Which of 13 crystals that contain indium has a minimum direct gap of 0.579 eV, within 0.090 eV? Minimum direct gap is calculated for one candidate at a time with SCAN in VASP 6.6.1.

Earlier calculations give the following volume per atom for each candidate.

| candidate | structure | volume per atom (Å³) |
|---|---|---|
| GaInSbP | P3m1 | 26.94 |
| YIn5N6 | P31m | 15.96 |
| AlInAsP | Pmn2_1 | 24.04 |
| In4As3P | P-43m | 27.48 |
| InI | Cmcm | 38.02 |
| In6TeO12 | R-3 | 12.31 |
| KInF4 | I-4m2 | 16.36 |
| In2O3 | R-3c | 12.74 |
| Al4InP5 | R3m | 21.37 |
| In2BP3 | P3m1 | 20.81 |
| AlGa2In3N6 | P31m | 13.25 |
| LaAl2InO6 | R32 | 10.44 |
| In5As2P3 | I-4m2 | 26.57 |

The choice of the next candidate follows a trend seen in earlier results for crystals that contain indium: a larger volume per atom mostly comes with a smaller minimum direct gap.

Candidate 1: GaInSbP, result 0.162 eV. Below target. A candidate with a smaller volume per atom is taken: AlInAsP, volume per atom = 24.04 Å³, giving 1.701 eV. A straight line through the last two results puts the target at a volume per atom of about 26.15 Å³. Of the candidates left, In5As2P3 comes nearest, at 26.57 Å³, and it gives 0.521 eV. This crystal is the one that was looked for.